Calculations with r2SCAN+D3(BJ) in VASP were used to find the shear strain between [1-100] and [11-20] at which HgS (P3_221) attains an effective hole mass of 1.071 mₑ, within 0.010 mₑ. Runs are restricted to the settings 0, +1.5, +3 and +4.5 %.

Initially, a value of 1.183 mₑ was obtained at 0 %. With the first run placed at the end of the range and its value found to be too high, the settings on one side were excluded. The calculation at +3 % followed and gave 1.001 mₑ. By a linear estimate, the target is reached at about +1.8 %. The run at the nearest setting, +1.5 %, yielded 1.073 mₑ. This result is within the tolerance, so the search was concluded.